Goal: among 9 films with (11-20) faces, find one whose electron affinity is 1.1 eV within 0.1 eV. Calculations use SCAN in VASP, one crystal at a time. Geometries were taken from an earlier relaxation with PBE. For each candidate, the band gap is known from earlier calculations:

<table>
<tr><th>candidate</th><th>crystal structure</th><th>film</th><th>band gap (eV)</th></tr>
<tr><td>ScAlN2(11-20)</td><td>P3m1</td><td>10.0 Å</td><td>2.56</td></tr>
<tr><td>ScGaN2(11-20)</td><td>P3m1</td><td>8.5 Å</td><td>2.05</td></tr>
<tr><td>Ge4SnTe4S(11-20)</td><td>R3m</td><td>8.4 Å</td><td>0.81</td></tr>
<tr><td>Al2AsP(11-20)</td><td>R3m</td><td>7.9 Å</td><td>1.57</td></tr>
<tr><td>GaInAsP(11-20)</td><td>R3m</td><td>6.2 Å</td><td>0.72</td></tr>
<tr><td>CsNaCl2(11-20)</td><td>R-3m</td><td>6.7 Å</td><td>4.71</td></tr>
<tr><td>MgCdSe2(11-20)</td><td>P3m1</td><td>8.6 Å</td><td>2.44</td></tr>
<tr><td>Mg2ZnCdO4(11-20)</td><td>P3m1</td><td>5.1 Å</td><td>1.96</td></tr>
<tr><td>Cs6IClO2(11-20)</td><td>P-6m2</td><td>8.1 Å</td><td>1.77</td></tr>
</table>

Among films with (11-20) faces, band gap and electron affinity mostly move in opposite directions: a larger band gap tends to mean a smaller electron affinity. This guides our choice. The search begins with GaInAsP(11-20). The result is 4.6 eV. Since the result is too high, the next candidate has a larger band gap: ScAlN2(11-20), at 2.56 eV, giving 1.9 eV. This is too high, so we pick a crystal with a larger band gap: CsNaCl2(11-20), at 4.71 eV. It gives 1.1 eV. That is the crystal we were after. The search ends.